11 crystals that contain zinc. Looking for a longitudinal speed of sound of 3.9 km/s (within 0.1 km/s). One calculation per candidate, CHGNet 0.3.0 in the chgnet package.

Earlier calculations give the volume per atom of each candidate. They are listed below.

```
candidate  structure  volume per atom (Å³)
ZnCoO2            Cm                 12.36
CaZn5         P6/mmm                 17.88
ZnCd5O6         P31m                 16.18
ZnGeN2          P3m1                 12.01
Zn2SeS         P-4m2                 21.79
ZnGeP2         I-42d                 20.52
ZnCdNi4O8      I-4m2                 11.00
TiZn4SiO8      F-43m                 10.65
ZnS         wurtzite                 20.28
ZnCd3S4        P-43m                 24.67
LuZn       CsCl type                 21.47
```

Among crystals that contain zinc, earlier results link a larger volume per atom to a lower longitudinal speed of sound in most cases. The choice follows this.

First candidate: TiZn4SiO8. Longitudinal speed of sound: 6.7 km/s. The value is too high. With a larger volume per atom of 24.67 Å³, ZnCd3S4 is next and gives 3.9 km/s. The crystal we looked for is found. The search ends.